### Setting the density of BP (zinc blende) through the pressure

The pressure is sought at which the density of BP (zinc blende) reaches 3.10 g/cm³, within 0.02 g/cm³. This is answered by calculations with PBE+D3 in SIESTA. Runs are possible only at 0, 5, 10 and 20 GPa.

The search is started at 0 GPa. The result is 2.93 g/cm³.
10 GPa is chosen next. The reason is that the current value is too low and pressure raises the density. The run at 10 GPa gives 3.10 g/cm³.
The tolerance is met, so no further runs are needed.